Using PBE in FLEUR, we searched for the pressure giving a band gap of 3.478 eV for Zr2HfO6 (I4/mmm), to within 0.005 eV. Structural relaxation had been done separately, with PBEsol. The search was limited to the settings for which runs were possible, namely 0, 3, 6 and 12 GPa.

Starting at 0 GPa, we obtained 3.423 eV.

Because the first run, at an extreme setting, already gave a value that was too low, the search could only move in one direction. 3 GPa came next and gave 3.451 eV.

From a straight line through the last two points, the target lay at about 5.9 GPa. The run at 6 GPa, the nearest setting, gave 3.478 eV.

That result lay close enough to the target of 3.478 eV, so no further runs were made.

The table below lists all runs described above, in the order in which they were made.

| pressure (GPa) | band gap (eV) |
|---|---|
| 0 | 3.423 |
| 3 | 3.451 |
| 6 | 3.478 |